Among 11 crystals that contain phosphorus, a crystal with a basal-plane lattice thermal conductivity at 300 K of 376.48 W/(m K), within 1.00 W/(m K), is sought. Candidates are calculated one after another with PET-OMat-S, using UPET 0.3.1.

The mean atomic mass is already known for each candidate and is listed in the following table.

```
candidate  structure  mean atomic mass (u)
Al3Sb2P        I-4m2                  59.2
Al4Sb3P          R3m                  63.0
Al2InP3         P3m1                  43.6
Ga3AsP2        I-4m2                  57.7
AlBP2            R3m                  24.9
CdPbP2         I-42d                  95.4
LiPN2          I-42d                  16.5
BP              R-3m                  20.9
Al2BP3          P3m1                  26.3
GaIn2AsP2      I-4m2                  72.7
Al3SbP2         P3m1                  44.1
```

Among crystals that contain phosphorus, earlier results indicate that a higher mean atomic mass mostly goes with a lower basal-plane lattice thermal conductivity at 300 K. The search uses this as a guide.

1. The first crystal taken up is Al4Sb3P, and its basal-plane lattice thermal conductivity at 300 K is found to be 20.22 W/(m K).
2. This is below the target, so a crystal with a lower mean atomic mass is taken next. The choice is BP, whose mean atomic mass is 20.9 u, and it gives 377.02 W/(m K).

With this result inside the tolerance, the search identifies this crystal as the one sought.